I looked among 12 crystals that contain hafnium for an effective electron mass of 0.33 mₑ, within 0.03 mₑ. The effective electron mass was calculated for one candidate after another, with PBE in the unnamed plane-wave code.

Values of the band gap from earlier calculations are available for all candidates. They are listed here.

```
candidate    structure  band gap (eV)
HfGeO4            Cmmm          1.500
MgHfO3              Cm          3.673
Sr3HfTi2O9      P4/mmm          1.798
LiHf2BiO6       P4/mmm          1.926
ZrHf2N4             Pm          2.223
Hf3Ge3N8            Cc          2.257
HfZn2SnO6           R3          2.505
La4Zr3HfO14       R-3m          4.016
Hf2N2O            Imm2          2.833
SrHfAl2O6       P4/mmm          2.175
Zr3HfO8           C222          3.993
BaSrHfTiO6        Pmmm          2.367
```

Among crystals that contain hafnium, earlier results show that those with a larger band gap mostly have a larger effective electron mass. I used this to guide the choice. A first run for La4Zr3HfO14 gives 1.08 mₑ. Since the result is too high, the next candidate has a smaller band gap. I chose ZrHf2N4 (2.223 eV), which gives 0.79 mₑ. The result lies above the target, so the next candidate was Sr3HfTi2O9, with a smaller band gap of 1.798 eV. Its result is 0.66 mₑ. Too high, so I looked for a smaller band gap and took HfGeO4 (1.500 eV). The result is 0.32 mₑ. So this is the crystal that the search was meant to find, reached after four runs.